This entry records the search for a crystal, among 11 crystals that contain bismuth, with a minimum direct gap of 0.812 eV, within 0.040 eV. The minimum direct gap is calculated with r2SCAN+rVV10 in VASP, one candidate at a time. For each candidate, the volume per atom is available from earlier work and appears in the table below.

| candidate | volume per atom (Å³) |
|---|---|
| KHf2BiO6 (Fm-3m) | 13.615 |
| Ag2PbBiI (P3m1) | 30.758 |
| Mg3Bi2S2Cl8 (C2/m) | 24.239 |
| TaBiC2 (R3m) | 19.181 |
| ScGeBi3S7 (P3m1) | 24.043 |
| TaBiC2 (P6_3mc) | 19.195 |
| Bi2Se3 (R-3m) | 29.060 |
| Bi2S3 (R-3m) | 26.145 |
| Bi2Te3 (R-3m) | 35.110 |
| GeBi2Se4 (R3m) | 27.309 |
| PbBi2Te4 (R-3m) | 34.937 |

The search is guided by earlier results for crystals that contain bismuth: in these, a larger volume per atom is mostly accompanied by a smaller minimum direct gap.

For the first candidate, Mg3Bi2S2Cl8, the calculation yields 2.331 eV. That is too high, so the next candidate has a larger volume per atom: Bi2Te3, at 35.110 Å³. It gives 0.678 eV. The straight line defined by the last two results meets the target at a volume per atom of approximately 34.229 Å³. The next calculation is therefore for PbBi2Te4, whose volume per atom of 34.937 Å³ is the closest available, and it gives 0.830 eV. This is close enough to the target of 0.812 eV, and the search concludes with this crystal after three runs.